# Searching crystals that contain tungsten for a target density

For 15 crystals that contain tungsten, PET-MAD-S 1.6 calculations in UPET determine the density one crystal at a time until one matches 6.896 g/cm³ within 0.300 g/cm³.

The following table gives the known mean atomic mass for all candidates.

```
candidate,structure,mean atomic mass (u)
CsWN2F,P4/mmm,72.8
WMoO4,P-42_1m,57.3
AlW3Mo2N6,Cm,71.2
WSiGe4O8,P2/m,45.0
TaWMo,Fmm2,153.6
HfWCN,P4/mmm,97.1
WP,I4_1md,107.4
WMo2N3,P6_3/mmc,69.6
HfW3Si6Ge2,Cm,87.0
NbWSi4,F222,64.8
TaNbW2As8,Cm,103.4
V2W,cubic Laves,95.2
Ti6WMoC2N2,C2,51.6
Nb2WMo3,P3m1,109.6
W3MoSi8,P2/m,72.7
```

The search draws on a trend from earlier results: crystals that contain tungsten with a higher mean atomic mass mostly have a higher density.

The first candidate is Nb2WMo3, with a density of 11.033 g/cm³. Too high, so we choose NbWSi4, whose mean atomic mass is lower at 64.8 u. Its result is 7.780 g/cm³. A linear estimate from the last two results places the target near a mean atomic mass of 52.6 u. The closest remaining candidate is Ti6WMoC2N2, at 51.6 u, which yields 6.797 g/cm³. This is the crystal the search looks for, so the search stops.